For SrCa2P2O8 (R-3m), the question is which strain along [0001] under uniaxial stress gives a mean nearest-neighbour distance of 1.7422 Å, to within 0.0010 Å. It is answered with r2SCAN+rVV10 calculations in VASP 6.6.1. The choice of setting is confined to 0, +1.2, +2.4 and +3.6 %.

The search starts at 0 %, which gives 1.7353 Å. The value so far is too low. Since stretching a crystal usually moves its atoms apart, the next setting is +1.2 %, which gives 1.7423 Å. That is close enough to 1.7422 Å, and the search finishes here. Interpolation between the runs puts exactly 1.7422 Å at about +1.18 %.